The search determines the pressure at which the change in volume per atom of GeBiSbSe4 (I-4m2) reaches -2.42 % to within 0.30 %, using r2SCAN calculations in the unnamed plane-wave code. The runs are restricted to 1.5, 3, 4.5 and 6 GPa.

At 3 GPa the result is -4.79 %. The value is too low, and one run does not show which way to go, so 6 GPa is tried next: -8.61 %. A straight line through the last two runs reaches the target at about 1.1 GPa, and the nearest available setting, 1.5 GPa, gives -2.54 %. As this lies within the tolerance, no further runs are needed. The search took three runs.